Screening crystals of three elements for a given density

This entry searches 9 crystals of three elements for one with a density of 5.20 g/cm³, within 0.20 g/cm³. Candidates are calculated one by one with r2SCAN+rVV10 in VASP. Known mean atomic mass for each candidate:

```
candidate          mean atomic mass (u)
WMo3Te8 (Pmm2)                   124.37
SnSeS (P6_3mc)                    76.58
MgSO (R3m)                        24.12
SnPbO2 (Pma2)                     89.48
MoPI (P6_3mc)                     84.61
SrMgS2 (P4/mmm)                   44.01
Ni2RuSi6 (I4/mmm)                 43.00
Mg3BeC8 (Immm)                    14.83
SrRu2As2 (I4/mmm)                 87.92
```

In earlier data on crystals of three elements, candidates whose mean atomic mass is higher mostly also have a density that is higher. The next pick relies on this.

SrRu2As2 is calculated first. It gives 7.46 g/cm³. That is too high. So the next candidate has a lower mean atomic mass: SrMgS2, with 44.01 u. It gives 3.17 g/cm³. A straight line through the last two results puts the target at a mean atomic mass of about 64.79 u. Of the candidates left, SnSeS comes nearest, with 76.58 u. It gives 5.13 g/cm³. This is the one that was looked for, with the target of 5.20 g/cm³ met.